**Adjusting the strain along [001] under uniaxial stress to obtain a given volume per atom in Ta2PbO6 (Pnma)**

I looked for the strain along [001] under uniaxial stress at which the volume per atom of Ta2PbO6 (Pnma) reaches 13.28 Å³, within 0.01 Å³, by calculating it with PET-OMAD-S in UPET 0.3.1. Only -0.8, 0, +0.8 and +1.6 % can be used as settings.

A first run at 0 % results in 13.32 Å³.

The value so far is too high. Since stretching a crystal usually gives it more volume, I moved to -0.8 %, which gave 13.29 Å³. This falls within the tolerance, which ends the search after two runs.